Target: a pressure of -0.3 GPa for SrTe (rock salt), within 0.1 GPa. Variable: volume per atom. Method: LDA in VASP. The set of possible settings is fixed. It consists of 34.759, 35.168, 36.186, 36.265 and 37.685 Å³.

A first calculation at 36.265 Å³ yields -1.4 GPa. Because a smaller volume means a higher pressure and the current value is too low, the next setting to try is 36.186 Å³. This yields -1.3 GPa.

By a linear estimate the target lies near 35.396 Å³. The nearest setting available is 35.168 Å³. Result: -0.3 GPa. That meets the tolerance, and the search stops after three runs.